### A target mean nearest-neighbour distance among crystals of four elements

The search covers 12 crystals of four elements. For each candidate, CP2K calculates the mean nearest-neighbour distance with PBE. The target is 1.79 Å, with a tolerance of 0.03 Å.

For all candidates, the mean atomic mass is known in advance. It is listed in the following table.

| candidate | structure | mean atomic mass (u) |
|---|---|---|
| In4BiAsP2 | R3m | 100.64 |
| BaSrSO | R3m | 68.25 |
| SrCaAsH | Pmmm | 50.91 |
| ScNi6AsP3 | P-6m2 | 51.36 |
| Ti2NbVSi8 | Amm2 | 38.69 |
| ScTaGe2Pb2 | C2 | 130.93 |
| SrHfTi2O6 | P4/mmm | 45.78 |
| ZrHfNb2N4 | P2/m | 63.94 |
| Al2Ga2InSb5 | R3m | 91.70 |
| Si4GeSnN8 | Pm | 29.70 |
| Zr2InCoNi | Cmmm | 82.98 |
| Zr2HfSnO8 | C222 | 50.64 |

The choice of candidates is guided by earlier results for crystals of four elements. In these, the mean nearest-neighbour distance is mostly larger when the mean atomic mass is higher.

The search starts with BaSrSO. The result is 2.85 Å. The target is lower than this result. The next choice is Si4GeSnN8, whose mean atomic mass is lower, at 29.70 u. It gives 1.78 Å. The target of 1.79 Å is met by this crystal. The search stops after two runs.